**Searching crystals that contain iron for a given mean nearest-neighbour distance**

Problem: from 8 crystals that contain iron, find a crystal with a mean nearest-neighbour distance of 2.6082 Å (tolerance 0.0080 Å). The mean nearest-neighbour distance is computed with PBEsol in VASP for one candidate at a time. The mean atomic mass of each candidate is already known and listed below.

```
candidate,mean atomic mass (u)
Fe3CoPd3 (Cm),78.0
VFeSb2O6 (R3),44.6
FeCo4 (I4/mmm),58.3
GaFe2Co (Heusler),60.1
FeNiPd2 (P2/m),81.8
KFe2BiAs (I4mm),86.9
ScFe2 (cubic Laves),52.2
Mn3Fe2Co3 (R-3m),56.7
```

Earlier results for crystals that contain iron show that those with a higher mean atomic mass mostly have a larger mean nearest-neighbour distance. This guides the choice of candidates.

1. We start with VFeSb2O6, which gives 1.9565 Å.
2. This is too low, so a crystal with a higher mean atomic mass is taken next: KFe2BiAs, with 86.9 u. It gives 2.6062 Å.

With a result this close to 2.6082 Å, this crystal is the one looked for, and the search is complete.